Let's search 11 crystals with the Heusler structure for one whose Young's modulus comes to 82.0 GPa, within 3.0 GPa, calculating one candidate at a time with PET-OMAD-S in UPET.

So we start from what earlier calculations give for the mean nearest-neighbour distance of each candidate:

```
candidate  mean nearest-neighbour distance (Å)
Ga2RhRu                                 2.5850
LiTiAg2                                 2.7388
TiAlAu2                                 2.7596
HfAlAu2                                 2.8306
ScInAu2                                 2.8934
LiAlCu2                                 2.5181
LiCd2Pt                                 2.7904
Al2NiMo                                 2.5861
LiGa2Rh                                 2.5912
HfInAg2                                 2.8889
LiZn2Au                                 2.6470
```

We can lean on earlier results here. For crystals with the Heusler structure, a larger mean nearest-neighbour distance mostly comes with a lower Young's modulus. The search opens with Ga2RhRu, with a Young's modulus of 244.4 GPa. The result exceeds the target, and the search turns to a larger mean nearest-neighbour distance. The choice is ScInAu2, at 2.8934 Å, which yields 81.5 GPa. This is the crystal that meets 82.0 GPa, and we stop.